### Setting the band gap of Sc2CuAgCl8 (P-4) through the biaxial strain in the (110) plane

The band gap of Sc2CuAgCl8 (P-4) should reach 2.099 eV, within 0.010 eV. The biaxial strain in the (110) plane needed for this is found from PBEsol calculations in VASP. Calculations are available only at the following settings: 0, +1.5, +3 and +4.5 %.

The run at 0 % comes first and gives 2.195 eV. A value that is too high at an extreme setting leaves one direction open. The search moves to +3 %, which gives 2.139 eV. Drawing a straight line through the last two results puts the target near +5.1 %. At +4.5 %, the nearest setting, the value is 2.078 eV. No available setting meets the target of 2.099 eV. The results for the neighbouring settings +3 % and +4.5 % bracket it, but neither lies within the tolerance. The closest is +4.5 %, with 2.078 eV. A straight line between the two results reaches the target at about +4.0 %.